Going through crystals that contain oxygen to match a band gap

We're looking through 14 crystals that contain oxygen for a band gap of 3.27 eV, with a tolerance of 0.20 eV. The band gap of each candidate is calculated with PBE+D3(BJ) in the unnamed plane-wave code as we go. For every candidate, we already know the mean atomic mass, listed here:

| candidate | structure | mean atomic mass (u) |
|---|---|---|
| Al2O3 | P6_3/mmc | 20.4 |
| MgO | rock salt | 20.2 |
| MgH14C2S2N2O10 | P1 | 10.1 |
| CaO | rock salt | 28.0 |
| HfSiO4 | I4_1/amd | 45.1 |
| SrO | rock salt | 51.8 |
| Sn3O4 | Pmmm | 60.0 |
| BaO | rock salt | 76.7 |
| SiO2 | Fd-3m | 20.0 |
| ZnO | wurtzite | 40.7 |
| TiO2 | Pbcn | 26.6 |
| ZrSiO4 | I4_1/amd | 30.6 |
| PbO | Pbcm | 111.6 |
| SiO2 | Ibam | 20.0 |

So for crystals that contain oxygen, earlier results say the mean atomic mass and the band gap mostly move in opposite directions. A higher mean atomic mass tends to mean a smaller band gap, and we pick on that basis.

The first candidate is SiO2 (Fd-3m), and it gives 5.40 eV. That is too high, so a crystal with a higher mean atomic mass comes next: SrO, with a mean atomic mass of 51.8 u. It gives 3.31 eV. So this is the crystal we were looking for.